The task: find the biaxial strain in the (001) plane at which Mg4Te3S (Cm) has an in-plane stress of −0.94 GPa, within 0.09 GPa. We use r2SCAN in the unnamed plane-wave code for each run. Keep the available settings in mind. They are -1.5, -0.75, +0.75 and +1.5 %, and nothing in between.

At +1.5 %, the first run gives 0.84 GPa.

With the value too high, we look to what we know: more stretching needs more tensile stress. This points to +0.75 %, which gives 0.43 GPa.

From the last two runs, a linear estimate puts the target at about −1.76 %. We take −1.5 %, the closest available. It gives −0.90 GPa.

That falls within the tolerance. We are done after three runs.

The table below lists all of these runs, in the order they were made.

```
strain (%)  in-plane stress (GPa)
1.5                          0.84
0.75                         0.43
−1.5                        −0.90
```